Our aim is a density of 6.49 g/cm³ for YScInN3 (I4mm), within 0.01 g/cm³. The setting to vary is the biaxial strain in the (100) plane, and each run is an SCAN calculation in VASP. Runs can be done at -3, -2, -1 and 0 %, but not at any setting in between or beyond.

The first run, at 0 %, gives 6.21 g/cm³.

The current result is too low. Given that stretching a crystal usually lowers its density, the setting −1 % is the sensible next step, and it yields 6.30 g/cm³.

A linear estimate from the last two runs points to about −3.1 %. We use −3 %, the nearest setting we can run, and obtain 6.48 g/cm³.

This lies within the tolerance, and we stop here after three runs.

The table below lists every run described above, in the order in which they were made.

| strain (%) | density (g/cm³) |
|---|---|
| 0 | 6.21 |
| −1 | 6.30 |
| −3 | 6.48 |